Finding the biaxial strain in the (001) plane that gives CoNi4Si10 (C2/m) a chosen strain normal to the plane

Our goal: tune the biaxial strain in the (001) plane until the strain normal to the plane of CoNi4Si10 (C2/m) comes to -0.48 %, to within 0.10 %. Each run is a PBEsol calculation done in VASP. Keep in mind that runs are possible only at -1, -0.5, +0.5 and +1 %, and at no other setting.

First we try +1 %. The result is -1.01 %.

The result is too low. It helps to recall that a crystal that is stretched in a plane usually gets thinner across it. Following that, we try +0.5 %, which gives -0.52 %. This result is close enough to the target of -0.48 %, which ends the search.